Here the question is which of 8 crystals of space group C2/m reaches an effective hole mass of 0.14 mₑ, within 0.02 mₑ. We answer it by calculating one candidate after another with GLLB-SC in GPAW. The structures we use had previously been relaxed with a different method, r2SCAN+D3(BJ). Earlier calculations supply the minimum direct gap for all candidates, and the table below lists them.

| candidate | minimum direct gap (eV) |
|---|---|
| GeSnSe2S2 | 0.934 |
| ZrHf4Se10 | 1.204 |
| MoTeSe | 1.529 |
| ZrHfS4 | 1.985 |
| BiSbTe3 | 0.594 |
| W2Se3S | 1.819 |
| HfSeS | 1.394 |
| ZnPS3 | 3.809 |

The choice follows a trend from earlier results for crystals of space group C2/m: those with a larger minimum direct gap mostly have a larger effective hole mass.

1. The first candidate is ZrHf4Se10, and its effective hole mass is 0.35 mₑ.
2. Too high, so we pick a crystal with a smaller minimum direct gap. The choice is BiSbTe3, at 0.594 eV, which gives 0.14 mₑ.

The search therefore ends with this crystal, after two runs.